Target: mean nearest-neighbour distance of Ba2TiSnO6 (P4/mmm) equal to 2.165 Å within 0.003 Å, varying pressure. Method CHGNet 0.3.0+D3(BJ), code the chgnet package. There are no runs outside 0, 4, 8 and 16 GPa, so intermediate settings cannot be checked.

First run, at 8 GPa: 2.149 Å. Current result: too low. Pressure usually brings the atoms closer together, so the correction points one way, and 4 GPa is the next run. It gives 2.164 Å. That is within the tolerance of the target, so the search stops here after two runs.